Calculations with PBEsol in Quantum ESPRESSO serve to find the biaxial strain in its plane at which the ionisation energy of Al6Se5S (single layer) equals 5.931 eV within 0.005 eV. Calculations are available only at 0, +0.5, +1 and +2 %.

Starting at 0 %, the result is 5.951 eV. The first run, at the extreme end of the available settings, gives a value above the target, so only the settings on one side remain. The next is +0.5 %, which gives 5.929 eV. With this value inside the tolerance, no further runs are needed. By interpolation between the runs, the setting for exactly 5.931 eV is about +0.455 %.